Among 11 crystals of space group Pn-3m, the question is which has an effective electron mass of 0.407 mₑ, within 0.010 mₑ. To answer it, candidates are calculated in turn with PBEsol in VASP. The table below lists the band gap of each candidate, taken from earlier calculations.

```
candidate	band gap (eV)
Mg3As2	0.603
Cu2S	1.374
Cs3RbO2	1.599
Li2O	2.676
Ca2Cl3F	5.076
Na2O	0.637
Na2Se	1.415
Mg3P2	0.985
Na3LiTe2	2.181
Sr2ClF3	5.798
Li2S	2.797
```

To choose among the candidates, we use what earlier results for crystals of space group Pn-3m show: a larger band gap mostly comes with a larger effective electron mass.

The first candidate is Ca2Cl3F, with an effective electron mass of 0.721 mₑ.

Since the result lies above the target, we turn to a crystal with a smaller band gap. This is Na3LiTe2, at 2.181 eV, and it gives 0.215 mₑ.

A straight line through the last two results puts the target at a band gap of about 3.279 eV. Of the candidates left, Li2S comes nearest (2.797 eV), and it gives 0.410 mₑ.

With this result the search is complete, and this is the crystal that was looked for.